# Target band gap among crystals of space group Amm2

We screen 12 crystals of space group Amm2 for a band gap of 0.779 eV, within 0.100 eV, calculating one candidate after another with HSE06 in VASP 6.6.1. The crystal structures were relaxed beforehand with r2SCAN.

The mean atomic mass of each candidate is already known:

\begin{tabular}{lr}
\hline
candidate & mean atomic mass (u) \\
\hline
Al2GaInN4 & 36.82 \\
Mg3CdSeS3 & 45.06 \\
LiHf2FeO6 & 51.58 \\
CdHg3SeS3 & 111.17 \\
In12FeOs3 & 125.27 \\
BaSrTe4O12 & 51.52 \\
Zr3SiO8 & 35.81 \\
ZnSnAs2 & 83.48 \\
ZnCdCu4Ge2Se8 & 75.56 \\
PtWMo2 & 142.71 \\
MgZn2CdO4 & 41.43 \\
CdAu2GeTe4 & 136.17 \\
\hline
\end{tabular}

For crystals of space group Amm2, earlier results show that a higher mean atomic mass mostly goes with a smaller band gap, and the choice of candidates follows this. The band gap of Mg3CdSeS3, the first candidate, comes out as 2.982 eV. To lower the result, CdHg3SeS3 is chosen for its higher mean atomic mass of 111.17 u. It gives 0.574 eV. The value is below the target. A candidate with a lower mean atomic mass, ZnSnAs2 at 83.48 u, gives 0.165 eV. The result for ZnSnAs2 runs against the rule of thumb and away from the target, showing that more than the mean atomic mass counts. The search goes on. To raise the result, ZnCdCu4Ge2Se8 is chosen for its lower mean atomic mass of 75.56 u. It gives 0.841 eV. The result is within tolerance, and the search ends with this crystal after four runs.